Locating a target shear modulus within crystals of space group P-43m that contain arsenic

The question is which of 12 crystals of space group P-43m that contain arsenic has a shear modulus equal to 30.74 GPa to within 3.00 GPa. Candidates are calculated one after another with PBEsol, using the unnamed plane-wave code. For each candidate, the formation energy from earlier calculations is as follows.

| candidate | formation energy (eV/atom) |
|---|---|
| Al4AsP3 | −0.54 |
| Ga4Sb3As | −0.15 |
| Cu3AsSe4 | −0.12 |
| In4Sb3As | −0.09 |
| V4Fe4BiAs3 | −0.31 |
| Al4As3P | −0.47 |
| Ti4Co4Sb3As | −0.74 |
| Ti4Co4SbAs3 | −0.83 |
| Mg3Cu3As4 | −0.14 |
| V4Fe4Bi3As | 0.03 |
| Al4SbAs3 | −0.33 |
| Al4Sb3As | −0.18 |

The choice is guided by earlier results for crystals of space group P-43m that contain arsenic: in these, the shear modulus is mostly lower where the formation energy is higher.

Run 1, Al4SbAs3: 36.15 GPa. The value is too high. V4Fe4BiAs3, with its higher formation energy of −0.31 eV/atom, is calculated next and yields 75.28 GPa. The value for V4Fe4BiAs3 deviates from the trend expected from its formation energy. Factors other than formation energy evidently contribute. The search goes on. To lower the result, V4Fe4Bi3As is chosen, whose formation energy is higher (0.03 eV/atom). Its value is 22.54 GPa. Assuming a linear relation between the last two points gives −0.02 eV/atom. The remaining candidate closest to this in formation energy is In4Sb3As (−0.09 eV/atom). Its value is 21.12 GPa. Contrary to the guiding assumption, In4Sb3As gives a value further from the target. Formation energy alone does not account for the result. Further candidates are calculated. Since the value falls short of the target, the search moves to a lower formation energy. Ga4Sb3As, at −0.15 eV/atom, gives 32.71 GPa. This crystal is the one sought, and the search ends.